# Finding a crystal with a chosen effective hole mass among crystals of space group P3m1

To find which of 9 crystals of space group P3m1 has an effective hole mass of 0.288 mₑ within 0.010 mₑ, candidates are calculated one at a time with WC in GPAW. All structures used here had previously been relaxed with r2SCAN.

The following values of minimum direct gap come from earlier calculations on the candidates.

```
candidate,minimum direct gap (eV)
GaB2SbP2,0.5
Al2Ga6AsP7,1.3
MgZn2SeS2,1.6
Ga3InN4,0.7
Cd2Pb2Te3Se,1.2
ZnPbTeSe,0.9
Ga3In3AsP5,0.5
Ga3InP4,0.8
GaIn5P6,0.4
```

Among crystals of space group P3m1, a larger minimum direct gap has mostly gone with a larger effective hole mass in earlier results, and the search uses this as a guide.

The first candidate is Ga3InP4, with an effective hole mass of 0.250 mₑ. That is too low, so a crystal with a larger minimum direct gap comes next: Cd2Pb2Te3Se, whose minimum direct gap is 1.2 eV. It gives 0.939 mₑ. A linear estimate places the target at a minimum direct gap of about 0.8 eV. The nearest candidate still available is ZnPbTeSe, with 0.9 eV, and its result is 0.370 mₑ. The search ended without a match. Judging by the results so far and the rule that guided the search, the wanted crystal should have a minimum direct gap between 0.8 eV and 0.9 eV, but none of the untried candidates falls in that range. The closest result was that of Ga3InP4, at 0.250 mₑ.